Finding the biaxial strain in the (100) plane that gives SrPt2As2 (P4/nmm) a chosen volume per atom

Question: at which biaxial strain in the (100) plane does the volume per atom of SrPt2As2 (P4/nmm) reach 19.24 Å³, within 0.02 Å³? Calculations with PBEsol in VASP 6.6.1 answer it. Runs are possible only at the following settings: -2.4, -1.6, -0.8 and 0 %.

At −0.8 % the first run gives 19.47 Å³. −2.4 % is chosen next, because the value is too high and stretching a crystal usually gives it more volume. It gives 19.25 Å³. The target 19.24 Å³ is met within the tolerance, and the search ends.